This entry looks for a lattice thermal conductivity at 300 K of 2.9 W/(m K), to within 0.3 W/(m K), among 9 crystals with the antifluorite structure, calculating one candidate at a time with PET-OMat-S in UPET.

Already available for every candidate is the mean atomic mass, listed here.

```
candidate  mean atomic mass (u)
K2S                       36.75
Rb2S                      67.67
Na2Se                     41.65
Be2C                      10.01
Na2S                      26.01
Li2Se                     30.95
Na2O                      20.66
Na2Te                     57.86
Li2S                      15.31
```

Among crystals with the antifluorite structure, a higher mean atomic mass has mostly gone with a lower lattice thermal conductivity at 300 K in earlier results, so the choice is made with that in mind. Starting with Be2C, the result is 107.3 W/(m K). Too high. Next is Rb2S, which has a higher mean atomic mass (67.67 u), giving 1.9 W/(m K). The result lies below the target, so the search moves to a lower mean atomic mass. Na2Te, at 57.86 u, gives 2.8 W/(m K). That matches the target within tolerance, and the search ends with this crystal.